The electron affinity of Bi5SbTe9 (single layer) as a function of biaxial strain in its plane

To pin down the biaxial strain in its plane at which Bi5SbTe9 (single layer) had an electron affinity of 4.432 eV, within 0.020 eV, a series of PBEsol runs was made in VASP. Only a fixed set of settings was available for the simulations: -1, -0.5, 0, +0.5 and +1 %.

A first calculation at −1 % yielded 4.274 eV.

An extreme setting opened the search and produced a value below the target. The next step therefore went the only way left, to −0.5 %, where the result was 4.354 eV.

A linear estimate from the last two runs put the target near −0.01 %, so the run was made at 0 %, the closest setting available. It gave 4.433 eV.

The value was within the tolerance of the target, which ended the search after three runs.